Search among crystals that contain cobalt for a target density

Target: a density of 9.845 g/cm³, within 0.300 g/cm³. Candidates: 14 crystals that contain cobalt. Method: r2SCAN in the unnamed plane-wave code, one candidate per run.

The table below gives the mean atomic mass for each candidate.

| candidate | structure | mean atomic mass (u) |
|---|---|---|
| CoPb2 | I4/mcm | 157.8 |
| Co2NiPtSi4 | Pm | 60.5 |
| Co2As2O7 | C2/m | 34.5 |
| Fe2Co3Ni3 | P4mm | 58.1 |
| Co3Ni3Pd | R3m | 65.6 |
| Co2RuMo | P4/mmm | 78.7 |
| Co3IrSi8 | C2/m | 49.5 |
| Hf2Co | I4/mcm | 138.6 |
| MnFeCo6 | Fm-3m | 58.0 |
| Co2P | antifluorite | 49.6 |
| CoNi3Ag4 | R3m | 83.3 |
| Al6Co3PtRu2 | P4/mmm | 61.3 |
| HfCo3 | R-3m | 88.8 |
| CoAuSn | I4/mmm | 124.9 |

For crystals that contain cobalt, earlier results indicate that a higher mean atomic mass mostly goes with a higher density. The next candidate is chosen on this basis.

The first candidate is Co2NiPtSi4. Its density comes out as 8.039 g/cm³. Since the value is below the target, HfCo3 is chosen next for its higher mean atomic mass of 88.8 u. It yields 11.494 g/cm³. A straight line through the last two results puts the target at a mean atomic mass of about 75.3 u. Of the remaining candidates, Co2RuMo comes nearest (78.7 u), and it gives 10.718 g/cm³. Fitting a straight line to the last two points, the target corresponds to a mean atomic mass near 67.3 u. Co3Ni3Pd, at 65.6 u, is the nearest candidate left and yields 9.581 g/cm³. This meets the target of 9.845 g/cm³, so the search ends with this crystal after four runs.